Using VASP with PBE, runs at several values of the biaxial strain in the (001) plane are made until the density of Sr2TiRuO6 (P4/mmm) is within 0.02 g/cm³ of 5.46 g/cm³. Runs are available only at the following settings: -3, -1.5, 0, +1.5 and +3 %.

The search starts at 0 %, which gives 5.69 g/cm³.
At this point the value is too high. We know that stretching a crystal usually lowers its density. Following that, the next choice is +3 %, and the result is 5.45 g/cm³.
This result is close enough to the target of 5.46 g/cm³, and the search stops after two runs.
An interpolation between the runs puts the point of exactly 5.46 g/cm³ at about +2.88 %.